The question for GaBSbP (P3m1) is which pressure puts its minimum direct gap at 0.890 eV, allowing 0.009 eV either way. We find out with PBEsol calculations in Quantum ESPRESSO. Calculations were possible only at 0, 1.5, 3 and 6 GPa.

At 0 GPa, the first calculation gives 0.838 eV.

Because the starting setting was already at the edge of the range, a result that is too low leaves the search with only one direction to move in. Trying 1.5 GPa next gives 0.886 eV.

Since the result now agrees with the target within the tolerance, no further runs are needed.